At which pressure does the lattice parameter a of Zr3PbO4F6 (Fm-3m) come to 10.8129 Å, within 0.0100 Å? Calculations with PBEsol, run in Quantum ESPRESSO 7.5, are used to find out. Calculations are available only at 0, 4, 8, 12 and 16 GPa.

Starting at 16 GPa, the result is 10.6156 Å. At this stage the result is too low. It is known that pressure usually shortens the lattice parameters, so the search moved to 12 GPa, which gave 10.6766 Å. On a linear estimate from the two latest runs, the target lies near 3.1 GPa. The nearest setting is 4 GPa, giving 10.8151 Å. This lies within the tolerance, so the search ends here.